# The mean nearest-neighbour distance of Ga8As3P5 (Pm) as a function of the biaxial strain in the (100) plane

A search was made for the biaxial strain in the (100) plane at which the mean nearest-neighbour distance of Ga8As3P5 (Pm) equals 2.4394 Å to within 0.0006 Å, using revPBE as implemented in GPAW. Calculations are available only at 0, +0.5, +1 and +1.5 %, so the search is confined to these settings.

A first run at 0 % produces 2.4311 Å. Because stretching a crystal usually moves its atoms apart, a result that is too low points to the side of the range where +0.5 % lies, and the run at that setting gave 2.4355 Å. A straight line through the last two results reaches the target at about +0.94 %. The nearest available setting is +1 %, which gives 2.4393 Å. This lies within the tolerance, and the search ended there.